Calculations with MACE-MPA-0 in MACE were used to find the thickness of a film with (10-10) faces that brings the mean nearest-neighbour distance of Al2Si (CdI2 type) to 2.629 Å within 0.003 Å. Within this data set, the setting takes the values 7.4, 12.3, 17.2 and 22.2 Å only.

The first run, at 12.3 Å, gives 2.654 Å. The value is too high. To determine the direction of change, a second run at 17.2 Å was made, which gives 2.668 Å. The last step went in the wrong direction, so the next run was made on the other side, at 7.4 Å. It gives 2.627 Å. This meets the target within the tolerance, so the search terminates.

The runs described above are listed below in the order in which they were performed.

```json
[
  {"thickness (Å)": 12.3, "mean nearest-neighbour distance (Å)": 2.654},
  {"thickness (Å)": 17.2, "mean nearest-neighbour distance (Å)": 2.668},
  {"thickness (Å)": 7.4, "mean nearest-neighbour distance (Å)": 2.627}
]
```